Which of the films with (110) faces that contain nitrogen had the wanted ionisation energy

Among 14 films with (110) faces that contain nitrogen, one was sought with an ionisation energy of 2.897 eV, within 0.100 eV. The PBE calculations, run in SIESTA 5.4.2, took one candidate at a time.

Below are the candidates together with their band gap, as found in earlier calculations.

| candidate | crystal structure | film | band gap (eV) |
|---|---|---|---|
| YScN2(110) | P4/mmm | 7.1 Å | 0.148 |
| NaLiSi4N6(110) | – | 9 Å, Na at the surface | 3.311 |
| Sc2Al2InN5(110) | C2/m | 8.8 Å | 0.655 |
| ScN(110) | rock salt | 9.6 Å | 0.457 |
| Al2Ga2PN3(110) | Fmm2 | 4.8 Å | 1.030 |
| NaGe2N3(110) | Cmc2_1 | 15.1 Å | 1.970 |
| ScBN2(110) | C2/m | 7.8 Å | 1.848 |
| Ge2N2O(110) | Imm2 | 8.8 Å | 1.676 |
| LiCuSi4N6(110) | – | 9 Å, Cu at the surface | 2.531 |
| YScInN3(110) | I4mm | 9.5 Å | 0.733 |
| ScAlN2(110) | P4/mmm | 8.7 Å | 1.367 |
| InN(110) | zinc blende | 10.6 Å | 0.476 |
| BN(110) | zinc blende | 11.5 Å | 2.497 |
| LiAgSi4N6(110) | – | 9 Å, Ag at the surface | 2.052 |

For films with (110) faces that contain nitrogen, earlier results suggested that a larger band gap usually meant a higher ionisation energy, so the search followed that lead.

The calculation for BN(110), the first candidate, gave 6.746 eV.

Since the value was above the target, YScN2(110) was tried next, with a smaller band gap of 0.148 eV. The result was 2.861 eV.

This crystal met the target, and the search ended there.